### Locating the strain along [001] under uniaxial stress at which ZnCdTe2 (P-4m2) reached the desired transverse strain

Calculations with Stillinger-Weber in LAMMPS 22 Jul 2025 were made to find at which strain along [001] under uniaxial stress the transverse strain of ZnCdTe2 (P-4m2) would come to -0.28 %, with a tolerance of 0.05 %. Only the settings -1.6, -0.8, +0.8 and +1.6 % were open to calculation.

Starting at -0.8 %, the calculation gave 0.26 %. The value obtained so far was too high. Since a crystal that is stretched in one direction usually shrinks across it, the next run used +0.8 %, which gave -0.25 %. This result met the target of -0.28 % within the tolerance, which ended the search after two runs.